We are looking for a maximum zone-centre phonon frequency without LO shift of 118 cm⁻¹, within 20 cm⁻¹, among 12 crystals of two elements. The maximum zone-centre phonon frequency without LO shift is calculated for one crystal at a time, with r2SCAN in the unnamed plane-wave code. Here is the volume per atom of each candidate, taken from earlier calculations.

| candidate | volume per atom (Å³) |
|---|---|
| FeSn (P6/mmm) | 18.36 |
| ThSn3 (Cu3Au type) | 26.67 |
| Si5Ge3 (P-43m) | 21.02 |
| IrSb3 (Im-3) | 25.36 |
| TaNb2 (cubic Laves) | 18.50 |
| Pb3O4 (Pbam) | 17.04 |
| NbH2 (fluorite) | 7.83 |
| SiGe (P-6m2) | 21.33 |
| PtBi (NiAs type) | 23.01 |
| W2Mo (P-3m1) | 15.82 |
| Th2Au (I4/mcm) | 27.97 |
| PtRu (CsCl type) | 14.74 |

Among crystals of two elements, a larger volume per atom has mostly gone with a lower maximum zone-centre phonon frequency without LO shift in earlier results, which tells us where to look.

1. The first candidate is Si5Ge3. Its maximum zone-centre phonon frequency without LO shift comes out as 474 cm⁻¹.
2. That's above the target. Next is Th2Au, whose volume per atom is larger at 27.97 Å³, and it gives 117 cm⁻¹.

This crystal meets the target, and we have found it after two runs.